Finding the pressure at which ZrO2 (fluorite) reaches a target lattice parameter a

The aim here is to find the pressure at which the lattice parameter a of ZrO2 (fluorite) equals 5.135 Å to within 0.004 Å. The calculations use MACE-MPA-0 as implemented in MACE. Calculations are available only at 0, 3, 6, 9 and 12 GPa.

A first calculation at 0 GPa yields 5.158 Å. It is known that pressure usually shortens the lattice parameters. Given a result that is too high, the search continued with 6 GPa, which gave 5.116 Å.

A straight line through the last two runs reaches the target at about 3.3 GPa. The nearest available setting is 3 GPa, which gives 5.136 Å. This satisfies the tolerance around the target 5.135 Å, and the search concludes after three runs.